Task: set the share of N replaced by C so that the density of states near the Fermi level of TaNbN2 (P-6m2) is 0.31 states/eV per atom, within 0.02 states/eV per atom. Method: TPSS. Program: VASP. Before these calculations, the structures had been relaxed with PBEsol. Runs are possible only at 0, 25, 50, 75 and 100 %.

Run 1 is at 0 %. It gives 0.18 states/eV per atom. Run 1 was at an end of the available range. The value was too low. The search continues on the one remaining side. Setting 50 % gives 0.38 states/eV per atom.

Drawing a straight line through the last two results points to about 32 %. The next run is at 25 %, the nearest possible. It gives 0.27 states/eV per atom. The target 0.31 states/eV per atom falls between two neighbouring settings, 25 % and 50 %. Neither result is within the tolerance. The search stops here. The nearest result comes from 25 % and is 0.27 states/eV per atom. Interpolating linearly, the target would be reached at about 34 %.